Which strain along [001] under uniaxial stress gives VWN2 (Pmm2) a Fermi velocity of 3.968 ×10⁵ m/s within 0.010 ×10⁵ m/s? Calculations with r2SCAN in VASP 6.6.1 answer this. No settings other than -2.4, -1.6, -0.8 and 0 % can be run.

Starting from -0.8 % gives 4.006 ×10⁵ m/s. With the value too high and only one point so far, the next calculation is placed at 0 %, which yields 3.943 ×10⁵ m/s. No setting meets the target. Adjacent settings -0.8 % and 0 % give results on either side of 3.968 ×10⁵ m/s, neither within the tolerance. With 3.943 ×10⁵ m/s, 0 % is the closer of the two. A linear estimate between them places the target at about -0.32 %.